Which of the crystals that contain zirconium has the wanted band gap?

Which of 12 crystals that contain zirconium has a band gap of 2.3 eV, within 0.1 eV? The band gap is calculated with PBEsol in CP2K, one candidate at a time. The crystal structures were relaxed beforehand with r2SCAN, a different method from the one used for these values. The mean atomic mass of each candidate is already known and is listed below:

| candidate | structure | mean atomic mass (u) |
|---|---|---|
| Ba2ZrTiO6 | Fm-3m | 51 |
| KScZr2O6 | Amm2 | 36 |
| BaZrTiSnO6 | P4mm | 49 |
| ZrO2 | P4_2/mnm | 41 |
| BaSrZrTiO6 | P4_2/mmc | 46 |
| Zr4Hf2C3N3 | Cm | 67 |
| NaLaZr2O6 | P4/mmm | 44 |
| Zr2HfMoN4 | C2/m | 64 |
| BaCaZr2O6 | Amm2 | 46 |
| ZrTiMoN3 | I4mm | 46 |
| ZrTi2Pb3O9 | P4/mmm | 64 |
| Zr2HfTa5Si4 | Cmm2 | 115 |

To pick the next candidate, we use a trend seen in earlier results for crystals that contain zirconium: a higher mean atomic mass mostly comes with a smaller band gap. Starting with NaLaZr2O6, the result is 3.0 eV. The result is too high, so the search moves to a higher mean atomic mass. For Ba2ZrTiO6, with 51 u, the value is 2.3 eV. This crystal matches the target of 2.3 eV within the tolerance, so it is the one we were looking for.